### CoPdO2 (R-3m): finding the strain along [11-20] under uniaxial stress that gives a target volume per atom

The aim was a volume per atom of 10.433 Å³ for CoPdO2 (R-3m), within 0.006 Å³, by varying the strain along [11-20] under uniaxial stress. Calculations used PET-OMat-S in UPET. Only -1.5, -1, -0.5 and 0 % are available as settings for the runs.

Starting at 0 %, we obtain 10.506 Å³.

The current result is too high. Because stretching a crystal usually gives it more volume, the search moved to -1 %, which gave 10.444 Å³.

The step was in the right direction but too short. A run at -1.5 % gives 10.414 Å³.

Neither -1.5 % nor -1 % gives a result within the tolerance, although the two settings are neighbours and the target of 10.433 Å³ lies between their results. The best result is 10.444 Å³, for -1 %. A straight line through both results reaches the target at roughly -1.18 %.